For WMoSe4 (C2/m), the strain along [010] under uniaxial stress is varied until the mean nearest-neighbour distance reaches 2.518 Å, within 0.001 Å. Each value comes from PBE+D3(BJ) in VASP. Runs are only possible at the settings -4.5, -3, -1.5 and 0 %.

The search begins at 0 %, with a result of 2.531 Å. The value so far is too high. Since stretching a crystal usually moves its atoms apart, the next setting is −1.5 %, which gives 2.525 Å. A linear estimate from the last two points puts the target near −3.2 %. We run at −3 %, the closest setting, and get 2.518 Å. That is close enough to the target of 2.518 Å, and no further runs are needed.